The task is to find, among 16 crystals that contain niobium, a crystal with a volume per atom of 18.8 Å³, within 0.3 Å³. Candidates are calculated one at a time with vdW-DF in SIESTA. Each candidate is listed below with its mean atomic mass, which is already known.

```
candidate,structure,mean atomic mass (u)
TaNb,P2_1/m,136.9
NbVN2,Imm2,43.0
Sr2NbRuO6,I4/m,46.5
ZrNbN2,P3m1,53.0
NbAlO4,P-4m2,30.6
NbWO5,I4mm,51.0
Nb4Mo2C3N3,P3m1,53.5
HfNbC2,P4/mmm,73.9
NbVN2,P-6m2,43.0
Li2TaNbO6,R-3,38.4
TiNbO4,Pmn2_1,34.1
NbVN2,Fdd2,43.0
Hf2NbWO8,Pm,63.5
NbCrCN,R3m,42.7
Ta2Nb4C3N3,P3m1,67.6
NbSi2,Cmcm,49.7
```

In earlier results for crystals that contain niobium, the volume per atom is mostly larger when the mean atomic mass is higher. This relation is used to select the next candidate.

The search starts with TiNbO4, which gives 11.7 Å³. This is below the target, so the next candidate has a higher mean atomic mass: HfNbC2, with a mean atomic mass of 73.9 u. It gives 12.2 Å³. Since the value falls short of the target, a crystal with a higher mean atomic mass is chosen next. This is TaNb, at 136.9 u, which gives 18.7 Å³. TaNb meets the target with 18.7 Å³, after three runs.